# Finding the share of Ga replaced by In that gives GaN (wurtzite) its target lattice parameter c

This part of the work searches over share of Ga replaced by In for GaN (wurtzite) until its lattice parameter c matches 5.559 Å to within 0.030 Å, using r2SCAN+D3(BJ) calculations in the unnamed plane-wave code. Runs are only possible at 0, 12.5, 50, 75 and 100 %.

We started at 0 % and got 5.168 Å. A value that is too low from the very end of the range narrows things down to one side. Our next run therefore used 12.5 %, and it returned 5.234 Å.

Drawing a straight line through the last two results puts the target near 74 %. We ran the closest available setting, 75 %, and got 5.573 Å. That result falls inside the tolerance, which completes the search.